### A target electron affinity among films with (11-20) faces

So here's the problem: of 12 films with (11-20) faces, which one has an electron affinity of 3.16 eV, to within 0.07 eV? We'll compute the electron affinity one candidate at a time, with revPBE in SIESTA. We took the structures as relaxed with PBEsol and then ran the calculations on them. So before starting, here is the band gap of each candidate, as found in earlier calculations.

```
candidate        crystal structure             film  band gap (eV)
ScAlInN3(11-20)               P3m1            9.4 Å           0.45
Si5Sn(11-20)                  P3m1  6.0 Å, H-capped           1.55
ScAlN2(11-20)                 P3m1           10.0 Å           2.41
MnCdTe2(11-20)               P-3m1            4.1 Å           0.66
B2PN(11-20)                   P3m1            5.8 Å           0.89
GaAlN2(11-20)                 P3m1            7.9 Å           2.30
ZrSiC2(11-20)               P6_3mc            6.6 Å           0.71
CdHgTeS(11-20)                 R3m            6.6 Å           1.55
Tl3AsSe3(11-20)                R3m           14.6 Å           0.97
ZrZnO3(11-20)                  R3c            7.9 Å           3.51
MgSnAs2(11-20)                 R3m            4.3 Å           1.36
MoSi3C4(11-20)                P3m1            6.2 Å           0.15
```

We can lean on what is known for films with (11-20) faces. There, those with a larger band gap have mostly shown a smaller electron affinity, and this guides the choice. Let's begin with MnCdTe2(11-20). Its electron affinity is 4.38 eV. We're over the target, so the next candidate should have a larger band gap. GaAlN2(11-20) has 2.30 eV, and it comes out at 3.20 eV. Since the result is within the tolerance of the target value, this is the crystal we wanted.